The search varies the biaxial strain in the (111) plane until the magnetocrystalline anisotropy energy of AlFe3 (Fm-3m) matches -0.0221 meV/atom within 0.0030 meV/atom, using PBEsol in VASP. Only the settings -2, -1, 0, +1 and +2 % are available for this search.

The initial setting is 0 %, and the result is 0.0000 meV/atom.
The result lies above the target. A second run at +2 % shows the direction and gives -0.0321 meV/atom.
A linear estimate from the last two runs puts the target near +1.4 %. The run at +1 %, the closest setting available, gives -0.0158 meV/atom.
No available setting meets the target of -0.0221 meV/atom. It lies between the results for the neighbouring settings +1 % and +2 %, neither of which comes close enough. The nearer one, +1 %, gives -0.0158 meV/atom, and linear interpolation places the target near +1.4 %.